The task is to find the biaxial strain in the (001) plane at which the density of LaY3N4 (Cmmm) reaches 6.47 g/cm³, within 0.02 g/cm³. PBEsol calculations in Quantum ESPRESSO provide the answer. We can run calculations only at -2, -1, 0, +1 and +2 %.

Starting at +2 %, the result is 6.10 g/cm³. The current result is too low, and stretching a crystal usually lowers its density. The search therefore tries 0 % next and obtains 6.28 g/cm³. A linear estimate from the last two results points to roughly -2.1 %, so the next run goes to -2 %, the closest available setting, and returns 6.46 g/cm³. That result meets the tolerance, and the search ends after three runs.